This search asks which biaxial strain in the (001) plane gives Si4SnC5 (Imm2) a maximum zone-centre phonon frequency without LO shift of 847.60 cm⁻¹, with a tolerance of 2.00 cm⁻¹. The answer comes from a series of calculations with PBEsol in VASP 6.6.1. Only -1, -0.5, 0, +0.5 and +1 % are available as settings for the runs, and any answer must be chosen from among them.

We begin with a first run at 0 %, which gives 863.27 cm⁻¹.

The value is above the target. Since one run does not show the direction, we try +1 % next and get 846.81 cm⁻¹.

That result is close enough to the target, 847.60 cm⁻¹, and the search ends after two runs.

Interpolating between the calculated points, we estimate that the value would be exactly 847.60 cm⁻¹ at roughly +0.952 %.